This search looks for the pressure that brings the volume per atom of MgPbTeSe (P3m1) to 32.08 Å³ within 0.20 Å³. All runs use revTPSS in VASP. The available settings were limited to 0, 1.5, 3 and 4.5 GPa.

A first run is made at 0 GPa and gives 35.03 Å³. It is known that pressure lowers the volume per atom. With the current value too high, this points to 1.5 GPa, and the result there is 33.37 Å³. A straight line through the last two runs reaches the target at about 2.7 GPa. The nearest available setting is 3 GPa, which gives 32.04 Å³. Here the target of 32.08 Å³ is met within the tolerance, after three runs in total.